We wish to know the biaxial strain in the (001) plane at which the band gap of Hf3Si3N8 (C2) comes to 3.061 eV, give or take 0.007 eV. Calculations with HSE06@PBE, carried out in GPAW, will settle the question. It should be borne in mind that the atomic positions and cell shapes come from a prior relaxation with r2SCAN. The calculations can be carried out only at the following settings: -0.5, 0, +0.5 and +1 %.

The opening run is made at −0.5 %, and it returns 3.003 eV. With the first run made at a limit of the range and its value too low, settings on only one side are left for consideration. 0 % is selected next. The result is 3.057 eV. We are within the tolerance, so the search is complete.